Among 12 crystals of space group R3m, you look for a volume per atom of 28.189 Å³, with a tolerance of 0.700 Å³. The calculations run one by one in SIESTA with LDA. You start from the known mean atomic masses of the candidates, listed below.

| candidate | mean atomic mass (u) |
|---|---|
| GaTe | 98.7 |
| Ge2Sn5Pb3 | 136.0 |
| Si7GeC6 | 24.4 |
| Al5Sb2As2P | 55.9 |
| BeSnAs2 | 69.4 |
| ZrSi4Ge5 | 56.7 |
| TiSeS | 53.0 |
| MgGaInO4 | 39.0 |
| Hf2Ti2TaN5 | 70.4 |
| NbPCl | 53.1 |
| Ge3Sn | 84.1 |
| ZrTiN2 | 41.8 |

The choice follows a trend from earlier results for crystals of space group R3m. Where the mean atomic mass is higher, the volume per atom is mostly larger as well.

The search begins with TiSeS. The calculation yields a volume per atom of 19.424 Å³.

To raise the value, you take Ge3Sn, with a higher mean atomic mass (84.1 u), and obtain 25.631 Å³.

From a linear estimate, the target sits at a mean atomic mass of about 96.9 u. GaTe, with 98.7 u, is the nearest candidate left and gives 29.147 Å³.

The search ends here without a match. The results so far and the rule that guides the search place the mean atomic mass of the wanted crystal between 84.1 u and 98.7 u, but none of the untried candidates lies in that range. The closest result is that of GaTe, at 29.147 Å³.